**Finding the pressure that gives YbPd2Pb2 (I4/mmm) the wanted mean nearest-neighbour distance**

For YbPd2Pb2 (I4/mmm), the pressure is varied until the mean nearest-neighbour distance is 2.797 Å within 0.002 Å. Each run is a PBEsol calculation in VASP. Calculations are available at 0, 1.5, 3 and 4.5 GPa and at no other settings.

A first calculation at 0 GPa yields 2.842 Å.

Next run: 3 GPa, chosen because the value is too high and pressure usually brings the atoms closer together. It gives 2.810 Å.

Drawing a straight line through the last two results puts the target near 4.2 GPa. Next run at 4.5 GPa, the nearest available, gives 2.796 Å.

The search ends with this run, as the result lies within the tolerance.